Among 11 crystals of space group Pm-3m, we search for one with a maximum zone-centre phonon frequency without LO shift of 351.55 cm⁻¹ within 10.00 cm⁻¹, calculating each candidate separately with PBE in Quantum ESPRESSO 7.5. Before starting, we collect the mean nearest-neighbour distance of each candidate from earlier calculations in a table.

```
candidate  mean nearest-neighbour distance (Å)
La4SbP3                                  3.095
Mg3CdF8                                  2.210
ZnCd3N                                   2.506
La3YN                                    2.833
Ba3CaF8                                  2.543
Sr3CaF8                                  2.460
K8SeS3                                   3.241
Ba3CaBr8                                 3.228
Ca3GeAs                                  2.977
Ba3CaCl8                                 3.052
Ru3GaC                                   2.175
```

Since earlier results for crystals of space group Pm-3m show that a larger mean nearest-neighbour distance mostly comes with a lower maximum zone-centre phonon frequency without LO shift, the mean nearest-neighbour distance serves as a guide. We begin with Ba3CaF8 and obtain 329.70 cm⁻¹. As the value falls short of the target, the next candidate should have a smaller mean nearest-neighbour distance. This is Sr3CaF8, at 2.460 Å, which gives 353.71 cm⁻¹. The search ends with Sr3CaF8 at 353.71 cm⁻¹, after two runs.